This search concerns Ga2CdS4 (spinel). We want the strain along [001] under uniaxial stress at which its volume per atom is 19.893 Å³, within 0.006 Å³. All runs use MACE-MPA-0+D3(BJ) in MACE 0.3.16. Pick the setting from this list: -2.4, -1.2, 0, +1.2 and +2.4 %. Other values cannot be run.

The search starts at -1.2 %, with a result of 19.799 Å³. With 0 % we get 19.825 Å³. We chose this setting because the last value was too low and stretching a crystal usually gives it more volume. A straight line through the last two points crosses the target near +3.1 %. The closest setting we can run is +2.4 %. It gives 19.890 Å³. That meets the target of 19.893 Å³. No more runs are needed.